For Zr2Hf3CrN6 (P2/m), the aim is to locate the strain along [100] under uniaxial stress at which the volume per atom equals 11.423 Å³ within 0.007 Å³. The runs below were done with PET-OMat-S in UPET. Calculations for this entry are available only at -1, 0, +1 and +2 %.

The search begins at +2 %, where the result is 11.469 Å³.
So far the result is too high. It is known that stretching a crystal usually gives it more volume, so +1 % is the natural next step, and it gives 11.423 Å³.
The value is close enough to the target of 11.423 Å³, which ends the search after two runs.